AlGaPN (P3m1): the pressure that gives a mean nearest-neighbour distance of 2.0431 Å within 0.0010 Å is sought. Each run uses PBEsol in VASP. We can compute at 0, 1.5, 3 and 6 GPa, and at no setting in between.

At 0 GPa the result is 2.0675 Å. As pressure usually brings the atoms closer together, a value that is too high calls for a step toward 1.5 GPa. That run gives 2.0607 Å.

Straight-line estimate: 5.4 GPa. Next run at 6 GPa, the nearest available, returns 2.0425 Å. The target is met within tolerance after three runs. No further runs.